Among 12 crystals of space group Imm2 that contain germanium, we look for a formation energy of -0.349 eV/atom within 0.020 eV/atom, calculating one candidate after another with PET-OMAD-S in UPET. For each candidate, the mean nearest-neighbour distance is known from earlier calculations and is shown below.

| candidate | mean nearest-neighbour distance (Å) |
|---|---|
| Si2Ge4Sn3C | 2.2864 |
| Ge9Sn | 2.4727 |
| SrZrAl2Ge2 | 2.6261 |
| BaZrSi2Ge2 | 2.5956 |
| Ge4Sn2Pb3C | 2.5772 |
| Si9Ge | 2.3545 |
| Sc2GeTeSeS2 | 2.5795 |
| W2MoSi4Ge2 | 2.5997 |
| Si4GeC | 2.1752 |
| GeSb2Te3Se | 2.7740 |
| SrZrSi2Ge2 | 2.5795 |
| CaZrSi2Ge2 | 2.5618 |

Among crystals of space group Imm2 that contain germanium, a larger mean nearest-neighbour distance has mostly gone with a lower formation energy in earlier results, and the search uses this as a guide.

The calculation for Si2Ge4Sn3C, the first candidate, yields a formation energy of 0.178 eV/atom.

To bring the value down, the next candidate has a larger mean nearest-neighbour distance. This is Ge9Sn at 2.4727 Å, giving 0.018 eV/atom.

The result exceeds the target. We move to a larger mean nearest-neighbour distance and take SrZrAl2Ge2 (2.6261 Å), which yields -0.366 eV/atom.

That meets the target of -0.349 eV/atom within the tolerance. The search ends here, after three runs.